# Zn2SeS (R3m): adjusting the strain along [1-100] under uniaxial stress to match a given volume per atom

Let us find the strain along [1-100] under uniaxial stress at which Zn2SeS (R3m) reaches a volume per atom of 21.429 Å³, to within 0.009 Å³. We try settings one at a time, calculating each with LAMMPS 22 Jul 2025 at the Stillinger-Weber level. Keep in mind that results can be obtained for 0, +0.75, +1.5 and +2.25 % only, so those are the settings we can check.

Our first try is at +1.5 %, and it comes out at 21.546 Å³. The current value is too high, and stretching a crystal usually gives it more volume. Both together point to 0 % as the next setting. Running it gives 21.425 Å³. This is within the tolerance. The answer is 0 %, with 21.425 Å³, found after two runs.